Finding the biaxial strain in the (0001) plane at which TiCdAsP (R3m) reaches a target mean nearest-neighbour distance

The question is which biaxial strain in the (0001) plane gives TiCdAsP (R3m) a mean nearest-neighbour distance of 2.412 Å, with a tolerance of 0.001 Å. PET-MAD-S 1.6 calculations in UPET settle it. The choice is limited to -2, -1, 0, +1 and +2 %, since calculations are possible at these settings and at no others.

A first run at 0 % yields 2.408 Å. It is known that stretching a crystal usually moves its atoms apart. Because the current value is too low, the next run used +2 % and obtained 2.420 Å. Drawing a straight line through the last two results puts the target near +0.7 %. The run at +1 %, the nearest setting, gives 2.413 Å. This is within the tolerance. The search is complete after three runs.